Using PET-OMAD-S in UPET 0.3.1, we search for the pressure at which the lattice parameter c of Al2GaAs2P (P3m1) equals 9.606 Å, give or take 0.010 Å. Calculations are available only at 0, 1.5, 3, 4.5 and 6 GPa, so the answer has to be one of these settings.

At 0 GPa, the starting point, the result is 9.708 Å. At present the result is too high. We know that pressure usually shortens the lattice parameters, and this points towards 3 GPa. That setting gives 9.583 Å. The target is bracketed by 0 GPa and 3 GPa, so we run at 1.5 GPa next and find 9.643 Å. So the search ends without a match. Between 1.5 GPa and 3 GPa the result passes through 9.606 Å, but neither setting lands within the tolerance. The nearer is 3 GPa (9.583 Å). Interpolating linearly, the target would be met at about 2.4 GPa.